## Target minimum direct gap in crystals that contain phosphorus

Among 14 crystals that contain phosphorus, the target is a minimum direct gap of 1.86 eV to within 0.07 eV. Calculations use G0W0@PBE in VASP 6.6.1 and treat one candidate at a time. All calculations used structures relaxed beforehand with LDA. The following table gives the known mean atomic mass of every candidate.

\begin{tabular}{lrr}
\hline
candidate & structure & mean atomic mass (u) \\
\hline
Al2InP3 & I-4m2 & 43.6 \\
GaP & zinc blende & 50.3 \\
Ga2AsP & Pm & 61.3 \\
GaInP2 & P3m1 & 61.6 \\
GaB2PN2 & P3m1 & 25.1 \\
BiPS4 & I-4 & 61.4 \\
ScPS4 & I-4 & 34.0 \\
Al3AsP2 & I-4m2 & 36.3 \\
AlP & wurtzite & 29.0 \\
Al2AsP & P-4m2 & 40.0 \\
Al2AsP & Pmn2\_1 & 40.0 \\
GaIn5P6 & Pm & 69.1 \\
Al3As2P & I-4m2 & 43.6 \\
In3AsP2 & I-4m2 & 80.2 \\
\hline
\end{tabular}

Within crystals that contain phosphorus, earlier results link a higher mean atomic mass to a smaller minimum direct gap in most cases. Candidates are chosen with this in mind. For GaP, the first candidate, the minimum direct gap comes out at 3.02 eV. Too high. Next is In3AsP2, whose mean atomic mass is higher at 80.2 u. Result: 0.95 eV. Linear estimate from the last two results: a mean atomic mass of about 67.1 u. Nearest remaining candidate: GaIn5P6 (69.1 u). Result: 1.36 eV. A linear estimate from the last two results points to a mean atomic mass near 55.6 u. The closest remaining candidate is Ga2AsP, at 61.3 u, with 1.85 eV. This is the crystal the search was looking for.